# Search for a target mean nearest-neighbour distance among crystals that contain tantalum

Which of 10 crystals that contain tantalum has a mean nearest-neighbour distance of 2.1277 Å, within 0.0200 Å? The mean nearest-neighbour distance is calculated for one candidate at a time with PBE in the unnamed plane-wave code.

Known values of mean atomic mass for the candidates are as follows.

| candidate | mean atomic mass (u) |
|---|---|
| Ta3MoO8 (Cm) | 63.90 |
| HfTaNb2N4 (P3m1) | 75.16 |
| TaRuN2 (P-3m1) | 77.51 |
| ZrTaAl4Co6 (Pmm2) | 61.14 |
| TaMn (Cmmm) | 117.94 |
| TaZn2Ru (Heusler) | 103.19 |
| TiTaSi2 (Pmmm) | 71.25 |
| SrCaTa2O6 (P4/mmm) | 58.56 |
| Ca2TaBiO6 (I4/m) | 56.61 |
| Ta4NbC5 (C2/m) | 87.68 |

In earlier results for crystals that contain tantalum, those with a higher mean atomic mass mostly showed a larger mean nearest-neighbour distance. Candidates are chosen with this in mind.

Calculation begins with ZrTaAl4Co6, whose mean nearest-neighbour distance is 2.5425 Å. To lower the result, Ca2TaBiO6, with a lower mean atomic mass of 56.61 u, is calculated next: 2.1258 Å. This crystal meets the criterion, and the search concludes after two runs.